# Identifying a crystal with a prescribed longitudinal speed of sound among crystals of space group P1

Calculations with SevenNet-l3i5 in SevenNet are used to find, among 11 crystals of space group P1, a crystal with a longitudinal speed of sound of 5.527 km/s, within 0.100 km/s. The candidates are treated one at a time. For all candidates, the mean atomic mass is known in advance and is given below.

| candidate | mean atomic mass (u) |
|---|---|
| AlGa3TeSeS2 | 63.4 |
| GaInP2N4O2 | 33.5 |
| Al2GaInSbP3 | 56.6 |
| SiGeSnO6 | 35.0 |
| MgZnCdO3 | 41.7 |
| Cd4SiGe3As4P4 | 69.9 |
| Mg4SiGe2SnO12 | 29.1 |
| Si16Ge3C | 34.0 |
| SiGe3N4O2 | 33.4 |
| AlAgTeS | 73.6 |
| La9Pd5Pt | 131.8 |

Earlier results for crystals of space group P1 show that those with a higher mean atomic mass mostly have a lower longitudinal speed of sound. This tendency guides the choice of candidates here. The search begins with Si16Ge3C, for which the calculation gives 7.098 km/s. To lower the result, a candidate with a higher mean atomic mass is selected, namely AlGa3TeSeS2 (63.4 u). It yields 3.384 km/s. A straight line through the last two results places the target at a mean atomic mass of about 46.4 u. Of the remaining candidates, MgZnCdO3 comes nearest, with 41.7 u, and it gives 5.520 km/s. The deviation from the target lies within the tolerance. This crystal is accordingly the one sought, found after three runs.